Which of 9 crystals that contain gallium has a band gap of 1.35 eV, within 0.08 eV? We calculate the band gap one candidate at a time with LDA in GPAW. The geometries were taken from an earlier relaxation with r2SCAN. The mean atomic masses of all candidates are available beforehand and listed here:

| candidate | structure | mean atomic mass (u) |
|---|---|---|
| AlGa4AsP4 | Cm | 50.47 |
| GaIn3AsN3 | Pm | 66.39 |
| GaInTe3 | P6_3/mmc | 113.47 |
| AlGa5N6 | R3 | 38.30 |
| Ga3Fe | P4_2/mnm | 66.25 |
| Ga2BP3 | I-4m2 | 40.53 |
| Y6ScGaN8 | P2/m | 47.51 |
| Ga4Br7 | R-3m | 76.20 |
| AlGaIn2Sb2As2 | Cm | 89.96 |

For crystals that contain gallium, earlier results show that the band gap is mostly smaller where the mean atomic mass is higher. We let this guide the search.

1. The calculation for GaIn3AsN3, our first candidate, gives a band gap of 0.00 eV.
2. The result is below the target, which points to a crystal with a lower mean atomic mass. For AlGa5N6, with a mean atomic mass of 38.30 u, the value obtained is 2.41 eV.
3. Drawing a straight line through the two latest results gives a mean atomic mass of about 50.65 u. We take AlGa4AsP4, at 50.47 u the closest of those left, and get 1.40 eV.

This crystal meets the target, and the search ends after three runs.